Tuning the mean nearest-neighbour distance of Ta2W2Mo (I4mm) through the biaxial strain in the (001) plane

For Ta2W2Mo (I4mm), we look for the biaxial strain in the (001) plane that brings the mean nearest-neighbour distance to 2.7943 Å, allowing a deviation of 0.0020 Å, and we do so by running PBE calculations in VASP. In answering this, we are restricted to the settings at which a run can be made, namely 0, +1, +2 and +3 %.

The first run, at 0 %, gives 2.7710 Å.

To correct a value that is too low, we use the fact that stretching a crystal usually moves its atoms apart. It points to +2 % as the next setting, for which we find 2.7955 Å. This meets the target of 2.7943 Å within the tolerance, which brings the search to an end.